We look for the pressure that gives Al3As2P (Imm2) a lattice parameter b of 11.76 Å, within 0.01 Å, using PBEsol calculations in VASP 6.6.1. The available runs cover 0, 1.5, 3 and 6 GPa and nothing in between.

The search opens at 0 GPa, where the result is 11.90 Å.
It is known that pressure usually shortens the lattice parameters. With the current value too high, the search moves to 1.5 GPa and obtains 11.83 Å.
Treating the change between the last two runs as linear, we expect the target near 3.0 GPa. The run at 3 GPa, the nearest available, gives 11.76 Å.
With the target reached within the tolerance, no further runs are needed. In total the search took three runs.

All of the runs discussed above are gathered here in the order they were performed.

| pressure (GPa) | b (Å) |
|---|---|
| 0 | 11.90 |
| 1.5 | 11.83 |
| 3 | 11.76 |